For BN (single layer), where does the lattice parameter a hit 2.501 Å, to within 0.020 Å, as we vary the share of B replaced by Al? We find out with PBE in VASP 6.6.1. Keep in mind, though, that runs are possible at 0, 25, 50 and 75 % and nowhere in between.

The first run is at 50 %, and it comes out at 2.815 Å. Too high, but one run alone doesn't show the direction, so we try 0 % next and get 2.512 Å. This lands close enough to 2.501 Å, so we are done after two runs.